Tuning the mean nearest-neighbour distance of Cu3Ag3Sn2 (P4mm) by pressure

The task is to find the pressure at which Cu3Ag3Sn2 (P4mm) has a mean nearest-neighbour distance of 2.7061 Å, within 0.0040 Å. The runs use PET-OMat-S in UPET 0.3.1. Runs can be made only at 0, 2.5, 5 and 10 GPa. Settings in between cannot be run.

At 0 GPa, the first run gives 2.7767 Å. Because pressure usually brings the atoms closer together and the current value is too high, the next setting to try is 2.5 GPa. This yields 2.7568 Å. A straight line through the last two runs reaches the target at about 8.9 GPa. The nearest available setting is 10 GPa. It gives 2.7035 Å. The result is close enough to the target 2.7061 Å. No further run is needed.